**Volume per atom of Ti2PtMoSi4 (Pm) as a function of biaxial strain in the (001) plane**

The task for Ti2PtMoSi4 (Pm) is to find the biaxial strain in the (001) plane that brings its volume per atom to 14.79 Å³, within 0.01 Å³, using r2SCAN calculations in VASP. Runs can be done at 0, +1, +2 and +3 % only.

At 0 %, the first calculation returns 14.59 Å³. Result too low at this point. It is known that stretching a crystal usually gives it more volume. Following that, +1 % was tried and gave 14.67 Å³. That step went the right way but not far enough, so the next run goes further, to +3 %. It gives 14.79 Å³. Close enough to 14.79 Å³. Done after three runs.

The table below collects every run so far, in order of execution.

| strain (%) | volume per atom (Å³) |
|---|---|
| 0 | 14.59 |
| 1 | 14.67 |
| 3 | 14.79 |